We have 12 films that contain oxygen. We want one whose electron affinity is 3.96 eV, give or take 0.10 eV. Candidates are calculated one by one with TPSS in VASP 6.6.1. The calculations used structures already relaxed with a different method, PBEsol. We start from known values. Earlier calculations give the band gap listed here for each candidate.

```
candidate,crystal structure,film,band gap (eV)
Ti2SO3(001),–,"9 Å, S at the surface",2.08
InGaZnO4(11-20),R3m,8.3 Å,1.54
ZrO2(100),P4_2/nmc,8.9 Å,3.19
GaInO3(001),C2/m,11.8 Å,0.75
HfTiTeO3(001),–,"7 Å, Te at the surface",0.56
LaYSc2O6(010),Cm,3.5 Å,3.11
BaSrZr2O6(100),I-42m,11.6 Å,3.65
Zr2SO3(100),–,"10 Å, S at the surface",1.53
TiO2(001),Pnma,4.5 Å,2.35
GeSnO4(100),Cmmm,12.9 Å,0.92
AlGaO3(11-20),R3m,7.7 Å,2.33
SiGeO4(100),P2_1,4.4 Å,4.32
```

Earlier work on films that contain oxygen helps here. In those crystals, the electron affinity mostly falls as the band gap rises. So we pick candidates accordingly. We begin with Zr2SO3(100). It gives 5.13 eV. Too high. The next candidate should have a larger band gap. We take TiO2(001) (2.35 eV), which gives 4.02 eV. That matches 3.96 eV. The search ends after two runs.